### Solution: tuning the mean nearest-neighbour distance of V3Sn (Pm-3n) through the biaxial strain in the (001) plane

Problem: at which biaxial strain in the (001) plane does the mean nearest-neighbour distance of V3Sn (Pm-3n) reach 2.5300 Å, within 0.0030 Å? I answer this with PBE calculations in VASP. Only the following settings can be computed: 0, +0.5, +1 and +1.5 %.

The first run, at 0 %, gives 2.5549 Å. Starting from the extreme setting gave a value that is too high, so I move inward to +1 %. The result is 2.5233 Å. The target lies between the results at 0 % and +1 %, so I try +0.5 %, which lies between them. It gives 2.5382 Å. Since +0.5 % and +1 % are adjacent settings whose results straddle the target of 2.5300 Å, and both fall outside the tolerance, no setting succeeds. I report +1 % as the closest, with 2.5233 Å, and an interpolated estimate of about +0.78 %.

For reference, here are all the runs described above, in the order they were carried out.

| strain (%) | mean nearest-neighbour distance (Å) |
|---|---|
| 0 | 2.5549 |
| 1 | 2.5233 |
| 0.5 | 2.5382 |